The question here is at which biaxial strain in the (0001) plane the mean nearest-neighbour distance of GeBi2Sb2Te7 (P-3m1) reaches 3.049 Å, within 0.001 Å. I answered it with rev-vdW-DF2 calculations in Quantum ESPRESSO 7.5. The set of possible settings is -1, -0.5, 0, +0.5 and +1 %, and no others can be run.

The search begins at 0 %. Here the result is 3.055 Å. So far the result is too high. Since stretching a crystal usually moves its atoms apart, the next setting should be -1 %. The run with -1 % gives 3.044 Å. I drew a straight line through the last two results. It meets the target at about -0.55 %. The nearest setting is -0.5 %, which gives 3.049 Å. This value is close enough to 3.049 Å. No further runs are needed.

The runs described so far are listed below. The first run is at the top.

| strain (%) | mean nearest-neighbour distance (Å) |
|---|---|
| 0 | 3.055 |
| -1 | 3.044 |
| -0.5 | 3.049 |